# Biaxial strain in the (100) plane needed for a given density in MgZnHg3Te5 (Imm2)

This entry records a search for the biaxial strain in the (100) plane at which MgZnHg3Te5 (Imm2) attains a density of 6.65 g/cm³ to within 0.01 g/cm³, using PET-OMAD-S in UPET. For this question the available runs cover -1.5, -0.75, 0, +0.75 and +1.5 % only.

The opening run is made at 0 % and comes out at 6.70 g/cm³. The value so far is too high, and since stretching a crystal usually lowers its density, the next setting to try is +1.5 %, which gives 6.59 g/cm³.

Taking a straight line through the previous two runs, the target falls at about +0.68 %, and the closest setting that can be used, +0.75 %, produces 6.65 g/cm³. This result lies within the tolerance, and the search ends.